Suppose we need a crystal with a band gap of 3.02 eV, within 0.20 eV, and we have 13 crystals that contain tin to choose from. The band gap is calculated with HSE06 in VASP 6.6.1, one candidate at a time. It is important to know that the atomic positions and cell shapes came from an earlier relaxation with PBEsol.

We already know the mean atomic mass for all candidates, and it is listed below.

```
candidate	structure	mean atomic mass (u)
SnPb2TeSe2	Imm2	136.44
SrTi2SnO6	Amm2	39.81
YAuSn	half-Heusler	134.86
Si10GeSn	Cm	39.35
Cd2CuAg3Sn2Se8	C2	92.57
Li2SnO3	Cmc2_1	30.10
Si2Sn	Cm	58.29
ZrPtSn	half-Heusler	135.00
HfTiSn2O6	Amm2	55.98
Sn3TeSeS2	P-1	89.55
Mg4SiSnO8	F-43m	26.57
ZrHf2SnO8	Pm	57.91
Cd3SnTeSe3	P3m1	102.56
```

To choose among the candidates, we rely on earlier results for crystals that contain tin. In those, a higher mean atomic mass has mostly been accompanied by a smaller band gap.

1. A first calculation for Sn3TeSeS2 gives 0.00 eV.
2. Since the result is too low, the next candidate should have a lower mean atomic mass. Mg4SiSnO8, at 26.57 u, gives 4.98 eV.
3. A linear estimate from the last two results gives a mean atomic mass of about 51.36 u. The closest remaining candidate is HfTiSn2O6, at 55.98 u. The result is 2.99 eV.

The calculation for HfTiSn2O6 gives 2.99 eV, which meets the target of 3.02 eV. The search took three runs.